Crystals that contain lithium screened for a target mean nearest-neighbour distance

From a set of 14 crystals that contain lithium, a crystal with a mean nearest-neighbour distance of 2.6907 Å (tolerance 0.0400 Å) is sought. The calculations are carried out with PBE in VASP 6.6.1, for one candidate at a time. The table below gives the known mean atomic mass for every candidate.

| candidate | structure | mean atomic mass (u) |
|---|---|---|
| LiNiP | Pnma | 32 |
| LiAu2 | CdI2 type | 134 |
| Li4Ta3NbO12 | R3 | 43 |
| NaLiMn2O4 | P2/m | 25 |
| Li4BrCl3 | R-3m | 27 |
| LiNiO2 | P4/mmm | 24 |
| LiErHg2 | Heusler | 144 |
| LiI | wurtzite | 67 |
| Li3AuI4 | I4/mmm | 91 |
| Li2PbAsN | P4/mmm | 62 |
| Li2IrWO6 | R-3 | 49 |
| BaSrLi2B6S12 | P1 | 31 |
| Li2MgPb | P6_3/mmc | 61 |
| Li4ZnCd3P4 | P-43m | 46 |

In earlier results for crystals that contain lithium, those with a higher mean atomic mass have, for the most part, a larger mean nearest-neighbour distance. The selection of candidates takes this into account.

The first candidate is Li2IrWO6, whose mean nearest-neighbour distance comes out as 1.9509 Å. Too low. The search turns to LiAu2, whose mean atomic mass of 134 u is higher, and finds 2.6990 Å. This crystal therefore meets the target of 2.6907 Å within the tolerance and is the one sought.